**Picking a candidate from crystals of three elements by density of states at the Fermi level**

This memo tracks a search through 10 crystals of three elements for a density of states at the Fermi level of 0.153 states/eV per atom, within 0.010 states/eV per atom. Each candidate is run separately with TPSS in VASP. All structures used here come from an earlier relaxation with PBEsol. Here is the known mean atomic mass for every candidate.

| candidate | mean atomic mass (u) |
|---|---|
| GaInSb2 (R3m) | 107.02 |
| TlIr2Sn2 (P-3m1) | 165.25 |
| ZnIn2Ni (P-3m1) | 88.43 |
| ZnNiSn2 (P-3m1) | 90.37 |
| Mn2FePd (P4/mmm) | 68.04 |
| LuAuSn (P6_3mc) | 163.55 |
| TlIr2Ge2 (P-3m1) | 146.82 |
| TlIr2Si2 (P-3m1) | 129.00 |
| ZnNiPb2 (P-3m1) | 134.62 |
| ZnNiGe2 (P-3m1) | 67.33 |

Earlier work on crystals of three elements gives a useful rule of thumb: higher mean atomic mass, mostly lower density of states at the Fermi level. That is what steers the next pick. First up is ZnIn2Ni, with a density of states at the Fermi level of 0.501 states/eV per atom. Above target, so on to LuAuSn, where the mean atomic mass is higher (163.55 u). It gives 0.152 states/eV per atom. This crystal fits the requirement, which wraps up the search after two runs.